Using SIESTA 5.4.2 with AM05, 12 crystals of space group C222 are screened one at a time for a band gap of 3.299 eV, within 0.200 eV. For guidance, the table gives the already known mean atomic mass of every candidate.

| candidate | mean atomic mass (u) |
|---|---|
| Ge2CO6 | 28 |
| Ti2GeO6 | 29 |
| InSn | 117 |
| Ti2SnO6 | 34 |
| MgZn2O3 | 34 |
| TiGe2O6 | 32 |
| AuHgSn8 | 135 |
| Ti4GeSnO12 | 32 |
| Ge2SnO6 | 40 |
| Zr2HfTiO8 | 45 |
| AuHgGe8 | 98 |
| Al2Ga4P3N3 | 39 |

For crystals of space group C222, earlier results link a higher mean atomic mass to a smaller band gap in most cases. The choice of candidates follows that trend.

A first calculation for InSn returns 0.000 eV. Since the result falls short, Ti2SnO6 is chosen for its lower mean atomic mass of 34 u. Result: 3.349 eV. That matches the target of 3.299 eV, and the search ends after two runs.